At which share of S replaced by Se does the lattice parameter c of BaAg2GeS4 (I-42m) reach 8.28 Å, within 0.01 Å? Calculations with PBEsol in VASP 6.6.1 answer this. Calculations can be done at 0, 25, 50, 75 and 100 % and at no other setting.

The first run, at 0 %, gives 8.04 Å. A value that is too low at the outermost setting leaves a single direction open. The search therefore continues with 50 % and obtains 8.16 Å. A straight line through the two latest results crosses the target near 100 %. The closest available setting is 100 %, and it yields 8.28 Å. With this value the target of 8.28 Å is met, and no further run is needed.